This search finds the strain along [1-100] under uniaxial stress for which the volume per atom of SiGe (P3m1) equals 21.36 Å³ within 0.01 Å³. Calculations: PET-OMat-S+D3(BJ), UPET. We can only run the calculations at -1, -0.5, 0, +0.5 and +1 %.

At 0 %, the first run gives 21.30 Å³. Because stretching a crystal usually gives it more volume, a result that is too low calls for a move toward +0.5 %. That run gives 21.37 Å³. That matches 21.36 Å³ within the tolerance, and the search is done.